Using VASP 6.6.1 with PBEsol, I searched for the biaxial strain in the (100) plane at which the density of YNbO4 (P2_1) comes to 5.970 g/cm³, within 0.009 g/cm³. The settings we could run are -2.4, -1.6, -0.8 and 0 %. Nothing in between was computed.

Run 1 at -0.8 % comes out at 5.846 g/cm³. Stretching a crystal usually lowers its density. Given that the value is too low, -2.4 % is the sensible next setting, and it gives 5.967 g/cm³. That meets the target of 5.970 g/cm³ within the tolerance. The search is finished.